Which biaxial strain in the (11-20) plane brings the in-plane stress of Sr2LaRuO6 (R-3) to -3.2 GPa, give or take 0.6 GPa? The calculations below, done with PBE in Quantum ESPRESSO, settle it. Keep in mind that calculations could only be done for -3, -1.5, +1.5 and +3 %.

At +1.5 %, the first calculation comes out at 2.6 GPa.
So far the result is too high, and more stretching needs more tensile stress. That points to -1.5 %, and running it gave -3.0 GPa.
That matches -3.2 GPa within tolerance, so the search is done.